The share of Bi replaced by Ga giving Bi3SbTe6 (single layer) a lattice parameter b of 7.2980 Å (within 0.0300 Å) is sought. Each run uses PBE in VASP. Runs are available only at 0, 33.3, 66.7 and 100 %.

At 33.3 %: 7.4930 Å. Value too high. Probe at 0 % to find the direction: 7.6256 Å. From a linear fit to the last two runs, target near 82 %. Closest setting 66.7 % gives 7.3184 Å. The result is close enough to 7.2980 Å. Search ends.